I sought, among 10 crystals that contain yttrium, a crystal with a mean nearest-neighbour distance of 2.73 Å within 0.03 Å. The mean nearest-neighbour distance was computed with PET-OMat-S in UPET, one candidate at a time. The candidates and their known mean atomic masses are as follows.

```
candidate,structure,mean atomic mass (u)
Y2Au2GeSn,P3m1,127.2
Y3TiN4,Cmmm,46.3
Y3N2,R-3m,58.9
Y3ZnTlAs4,P-43m,92.9
YVSi2,Pmc2_1,49.0
YAl2N3,Pmmm,30.8
Y4Bi2S3,P-6m2,96.6
Y2NiSiO6,P4/mmm,36.1
YAuSn,P6_3mc,134.9
Y2Sc3AlN6,C2/m,35.3
```

In earlier results for crystals that contain yttrium, the mean atomic mass and the mean nearest-neighbour distance have mostly risen together, a higher mean atomic mass going with a larger mean nearest-neighbour distance. I follow this trend in picking the next candidate.

A first calculation, for YVSi2, gives 2.54 Å.

Too low. The next choice is therefore Y3ZnTlAs4, with a higher mean atomic mass of 92.9 u. Its result is 2.74 Å.

I stop here, since this crystal meets the target of 2.73 Å.